Among 12 crystals that contain tin, I looked for one with a Debye temperature of 566.78 K within 10.00 K, calculating the Debye temperature with PET-OMat-S in UPET 0.3.1 for one candidate at a time.

From earlier calculations, I compiled the mean nearest-neighbour distance of all candidates, as listed below.

\begin{tabular}{lrr}
\hline
candidate & structure & mean nearest-neighbour distance (Å) \\
\hline
BeAg2SnSe4 & I-4 & 2.4050 \\
MgSnTeSe & R3m & 2.9231 \\
GeSn2Pb3 & P3m1 & 2.8422 \\
MgSnN2 & P-4m2 & 2.1027 \\
Fe5SnB2 & I4/mcm & 2.1252 \\
In2CuAuSn6 & C2 & 2.8095 \\
Ge2Sn2Te3Se & Cm & 2.8337 \\
Si7Sn & Pm & 2.3903 \\
Mn6GaSn & P-6m2 & 2.5391 \\
Zn2GeSnAs4 & I-4 & 2.5080 \\
CoCu2SnTe4 & C2 & 2.5873 \\
Si4GeSnPbC5 & Cm & 1.9888 \\
\hline
\end{tabular}

For crystals that contain tin, previous results indicate that the Debye temperature is mostly lower when the mean nearest-neighbour distance is larger. This guided my selection.

My first calculation was for BeAg2SnSe4, giving 204.30 K. With the result too low, I selected Si4GeSnPbC5, which has a smaller mean nearest-neighbour distance of 1.9888 Å. It yielded 564.08 K. This crystal is therefore the one I was looking for.